**Which pressure gives La4SeS3O4 (Cm) the right mean nearest-neighbour distance**

The question here is at which pressure the mean nearest-neighbour distance of La4SeS3O4 (Cm) reaches 2.2971 Å, within 0.0010 Å. We'll answer it with PET-MAD-S 1.6 calculations in UPET 0.3.1. Keep in mind that the choices are 0, 2, 4 and 6 GPa. We can't do a run at any other setting.

First try: 0 GPa, which gives 2.3169 Å. The value so far is too high, and we know that pressure usually brings the atoms closer together. That points us to 4 GPa, which gives 2.2968 Å.

At 4 GPa the result is 2.2968 Å, within range of 2.2971 Å. We're done after two runs. For the record, interpolation between the runs puts exactly 2.2971 Å at about 3.94 GPa.